# Finding the biaxial strain in the (001) plane that gives SnO2 (rutile) a target Poisson's ratio

To find the biaxial strain in the (001) plane at which SnO2 (rutile) has a Poisson's ratio of 0.3016 (within 0.0010), I ran a series of PBEsol calculations in Quantum ESPRESSO. It should be said that the calculations are restricted to 0, +0.75, +1.5 and +2.25 %.

At +1.5 %, the calculation gives 0.2843. Too low, but with only one run the direction is unknown. A run at +2.25 % gave 0.2749. Drawing a straight line through the two most recent points puts the target near +0.12 %, so the next run is at 0 %, the closest setting available, and it yields 0.3010. This meets the target within the tolerance. The search is complete after three runs.